Finding the biaxial strain in the (0001) plane that gives Al4NiPt3 (R3) a chosen density

For Al4NiPt3 (R3) we are looking for the biaxial strain in the (0001) plane that gives a density of 11.049 g/cm³, with a tolerance of 0.009 g/cm³. The calculations use r2SCAN in the unnamed code. The list of possible settings is short: -0.5, 0, +0.5 and +1 %. Nothing outside that list can be run.

The first run is at -0.5 %, and it gives 11.234 g/cm³. The result is too high. It helps to recall that stretching a crystal usually lowers its density. Following that, we try +0.5 %, which gives 11.111 g/cm³. If we draw a straight line through the last two points, it hits the target near +1.00 %. So we run at +1 %, the closest available setting, and get 11.050 g/cm³. This result is close enough to the target of 11.049 g/cm³, which ends the search.